The goal was to find, among 11 crystals that contain hafnium, a crystal with a linear thermal expansion coefficient at 300 K of 5.38 ×10⁻⁶/K, give or take 0.20 ×10⁻⁶/K. Candidates were calculated one by one with PBEsol in VASP. Previous calculations supplied the starting point, namely the formation energy of each candidate, listed here.

| candidate | structure | formation energy (eV/atom) |
|---|---|---|
| HfTaCN | P4/mmm | -1.2773 |
| Hf3TiC4 | Pm-3m | -0.9587 |
| Hf2NbC2N | I4mm | -1.2388 |
| HfCo2Si2 | I4/mmm | -0.8397 |
| HfNiRuSi2 | I-4m2 | -0.7753 |
| Hf2TaC2N | P-3m1 | -1.2882 |
| Hf3Ge | Pm-3n | -0.2823 |
| HfTaNbC3 | I4mm | -0.7887 |
| HfOs | CsCl type | -0.7031 |
| HfSnSe | P4/nmm | -0.7587 |
| LiHfPd2 | Heusler | -0.6043 |

The choice of candidates drew on a pattern seen earlier in crystals that contain hafnium: where the formation energy was higher, the linear thermal expansion coefficient at 300 K was mostly larger as well. HfTaCN was calculated first. Its linear thermal expansion coefficient at 300 K came to 5.76 ×10⁻⁶/K. With the result too high, the next pick was Hf2TaC2N, whose formation energy was lower at -1.2882 eV/atom. It gave 5.29 ×10⁻⁶/K. The match was close enough to 5.38 ×10⁻⁶/K, and the search among the crystals ended with this one.